Target for this search: a minimum direct gap of 0.5 eV, within 0.1 eV, among 12 crystals of space group Pmm2. The candidates are calculated one by one with PBEsol in SIESTA 5.4.2.

Earlier calculations provide the formation energy for every candidate, as given in the following table.

| candidate | formation energy (eV/atom) |
|---|---|
| Zr2AlAuO6 | -2.47 |
| Hf3GeO8 | -3.09 |
| MgCdHg2S4 | -0.69 |
| Ba2TiSnO6 | -2.83 |
| Ca3SbP | -0.92 |
| BaSn2PbO6 | -1.84 |
| ZnBeHg2Te4 | -0.14 |
| Zr2ZnPbS6 | -1.15 |
| BaSrZr2O6 | -3.57 |
| Ba2HfTiO6 | -3.47 |
| Zr4SeO7 | -3.22 |
| ZrTiPb2O6 | -2.62 |

The choice is guided by a trend seen in earlier results for crystals of space group Pmm2: where the formation energy is higher, the minimum direct gap is mostly smaller.

The first calculation, for Hf3GeO8, yielded 2.0 eV.

The result exceeds the target. The next candidate is therefore Zr2ZnPbS6, whose formation energy is higher at -1.15 eV/atom. Its result was 1.6 eV.

The value lies above the target. The next calculation was for ZnBeHg2Te4, which has a higher formation energy (-0.14 eV/atom), and the result was 0.6 eV.

This identifies the crystal in question, and no further candidates were examined.